Lattice parameter a of BiSbO4 (Cmmm) as a function of pressure

This memo describes a search for the pressure at which BiSbO4 (Cmmm) has a lattice parameter a of 7.029 Å, with a tolerance of 0.008 Å. The calculations use PBEsol in VASP 6.6.1. Calculations are available only at the following settings: 0, 4, 8 and 12 GPa.

The search begins at 0 GPa, which gives 7.140 Å.
The value so far is too high. Since pressure usually shortens the lattice parameters, the next run uses 4 GPa, which gives 7.093 Å.
Using a linear estimate from the last two runs, the target lies at about 9.4 GPa. The nearest available setting, 8 GPa, gives 7.050 Å.
As the last step was in the right direction but too small, the setting is advanced to 12 GPa. The result is 7.011 Å.
The neighbouring settings 8 GPa and 12 GPa give results on either side of 7.029 Å, and both miss the tolerance. The best available setting is therefore 12 GPa, with 7.011 Å. On a straight line between the two results, the target corresponds to about 10.2 GPa.